# SrAlGe (P-6m2): finding the share of Al replaced by Ga that gives the wanted density

To find the share of Al replaced by Ga at which the density of SrAlGe (P-6m2) comes to 5.269 g/cm³, give or take 0.050 g/cm³, I did a series of PBEsol runs in the unnamed code. Runs are possible at 0, 25, 50, 75 and 100 % and at no other settings.

At 0 % the result is 4.191 g/cm³. The next run uses 25 % and gives 4.453 g/cm³. I chose it because the first run, made at the extreme setting, gave a result that was too low, so only settings on one side were left. Still short of the target in the same direction. At 50 % the result is 4.716 g/cm³. Right direction, not far enough yet. Next is 75 %, giving 4.988 g/cm³. That step went the right way but not far enough, so I went further, to 100 %. It gives 5.273 g/cm³. That meets the target: 100 %, with 5.273 g/cm³, after five runs.